Screening crystals of space group P-6m2 that contain oxygen by mean nearest-neighbour distance

This section searches 13 crystals of space group P-6m2 that contain oxygen for a mean nearest-neighbour distance of 2.0509 Å within 0.0200 Å. Each candidate is calculated in turn with PBEsol in GPAW.

For all candidates, the mean atomic mass is known in advance, as the following table shows.

```
candidate  mean atomic mass (u)
Nb4P2O                       64
Sc2NiSnO6                    36
Y2CuAgO4                     52
ZnCd2O3                      56
MnAlIn2O6                    41
Sc2PtSnO6                    50
MnZnO2                       38
Y4P2O3                       52
LaLuO3                       72
Ti2Se2O                      54
Ti2S2O                       35
Ti2Te2O                      73
KCdCO3F                      33
```

Earlier results establish a rule that holds for crystals of space group P-6m2 that contain oxygen: the mean atomic mass and the mean nearest-neighbour distance mostly rise together. This rule steers the search.

1. We begin with Ti2Se2O, which gives 2.3034 Å.
2. We continue with Sc2NiSnO6, whose mean atomic mass is lower at 36 u, because the last result is too high. This yields 1.9720 Å.
3. The last two results, joined by a straight line, point to a mean atomic mass of about 40 u. Among the candidates left, MnAlIn2O6 with 41 u is nearest, and its result is 1.9601 Å.
4. The result for MnAlIn2O6 moves away from the target, against the rule of thumb, so the mean atomic mass does not decide the matter on its own. We continue with Sc2PtSnO6, whose mean atomic mass is higher at 50 u, because the last result is too low. This yields 2.0596 Å.

The result for Sc2PtSnO6, 2.0596 Å, satisfies the target of 2.0509 Å, so the search stops after four runs.